The biaxial strain in the (001) plane at which the density of MnCo7 (P4/mmm) reaches 8.603 g/cm³, within 0.006 g/cm³, was sought by calculations at the MEAM level with LAMMPS 22 Jul 2025. Only the settings 0, +1, +2 and +3 % can be used for the runs.

The first run, at 0 %, gave 8.730 g/cm³. A value that is too high has been obtained up to this point. Since stretching a crystal usually lowers its density, the setting +1 % is selected next, and the result is 8.697 g/cm³.

A straight line through the last two runs reaches the target at about +3.8 %. The nearest available setting, +3 %, was used next and gave 8.607 g/cm³. This lies within the tolerance, and the search is ended.